Choice of biaxial strain in the (11-20) plane for a target density of Zn2CdTeS2 (P3m1)

For Zn2CdTeS2 (P3m1), the biaxial strain in the (11-20) plane giving a density of 5.116 g/cm³ (within 0.005 g/cm³) is determined by PBEsol calculations in VASP 6.6.1. The available settings are limited to -1, -0.5, 0, +0.5 and +1 %.

A first run at 0 % gives 5.061 g/cm³.

Because stretching a crystal usually lowers its density, a value that is too low points to the next setting, -1 %. It gives 5.113 g/cm³. With the target of 5.116 g/cm³ met within tolerance, no further run is needed. The search took two runs.